At which biaxial strain in the (111) plane does the strain normal to the plane of Ge3N4 (I-43d) reach -0.7 % within 0.1 %? Determined by calculations with PBEsol in GPAW. Of all settings, only -1.5, -0.75, +0.75 and +1.5 % can be used for runs.

Run 1 at +0.75 %: -0.3 %. It is known that a crystal that is stretched in a plane usually gets thinner across it. With the value too high, this favours +1.5 %, which gives -0.7 %. That matches -0.7 % within tolerance, and the search stops here, after two runs.